Tuning the density of Nb2CN (Imm2) by biaxial strain in the (010) plane

This section determines the biaxial strain in the (010) plane at which the density of Nb2CN (Imm2) reaches 8.06 g/cm³, within 0.03 g/cm³, using PBE calculations in VASP 6.6.1. Runs can be carried out at -1.5, 0, +1.5 and +3 %, and at no other setting.

A first calculation at +3 % yields 7.44 g/cm³. The value obtained so far is too low. Since stretching a crystal usually lowers its density, the next run uses +1.5 %, which gives 7.64 g/cm³. A straight line through the last two runs reaches the target at about -1.7 %. The nearest available setting is -1.5 %, which gives 8.04 g/cm³. This satisfies the tolerance, which concludes the search.